We look among 9 crystals of space group Pmn2_1 for one with a transverse speed of sound of 3.471 km/s, within 0.060 km/s. The transverse speed of sound is calculated with PET-OMAD-S in UPET 0.3.1, one candidate after another.

The following table gives the mean nearest-neighbour distance for each candidate. All values come from earlier calculations.

| candidate | mean nearest-neighbour distance (Å) |
|---|---|
| PdPtSi2 | 2.4230 |
| IrSbS | 2.4479 |
| Al2AsP | 2.3885 |
| MgCdGe2O6 | 1.9515 |
| VWC | 2.0347 |
| InCuAg2 | 2.7914 |
| GeSn2C | 2.3034 |
| AlHO2 | 1.3605 |
| AlGa2SbAs2 | 2.4835 |

The search is guided by a trend seen in earlier results for crystals of space group Pmn2_1, namely that those with a larger mean nearest-neighbour distance mostly have a lower transverse speed of sound.

For PdPtSi2, the first candidate, the calculation yields 2.524 km/s. This is too low, so the next candidate should have a smaller mean nearest-neighbour distance. We take GeSn2C, with a mean nearest-neighbour distance of 2.3034 Å, and obtain 2.500 km/s. Here the rule of thumb fails, since GeSn2C lies further from the target than before. Other factors besides the mean nearest-neighbour distance play a part, and the search continues. We are below the target, so a crystal with a smaller mean nearest-neighbour distance comes next. For VWC, with 2.0347 Å, the value is 3.436 km/s. With this value inside the tolerance, the search is complete after three runs, and this crystal is the one sought.